The question here is at which biaxial strain in the (0001) plane the volume per atom of BaAlGe (P-6m2) reaches 29.491 Å³, within 0.050 Å³. Calculations with PBE in GPAW are used to answer it. Within this work, runs are possible at 0, +0.75, +1.5 and +2.25 % and at no other settings.

First, 0 % is tried, giving 28.878 Å³. It is known that stretching a crystal usually gives it more volume. With the present value too low, the next run therefore uses +0.75 %, which yields 29.185 Å³. Linear estimation from the last two runs gives about +1.50 %. Of the available settings, +1.5 % lies nearest, and it yields 29.496 Å³. Since this result is close enough to the target of 29.491 Å³, the search ends.